This part concerns SnSe2 (CdI2 type). Using rev-vdW-DF2 calculations in CP2K 2026.2, I search for the biaxial strain in the (0001) plane at which its volume per atom is 26.5 Å³, give or take 0.1 Å³. For this question I am limited to the settings -3, -1.5, 0, +1.5 and +3 %, and I cannot place runs between them.

I started at 0 %, which gives 26.9 Å³.
The value so far was too high. Since stretching a crystal usually gives it more volume, I moved to -3 %, on the side this points to, and obtained 26.2 Å³.
A straight line through the last two runs reaches the target at about -1.7 %. The nearest available setting is -1.5 %, which gives 26.6 Å³.
This meets the target within the tolerance, so I concluded the search after three runs.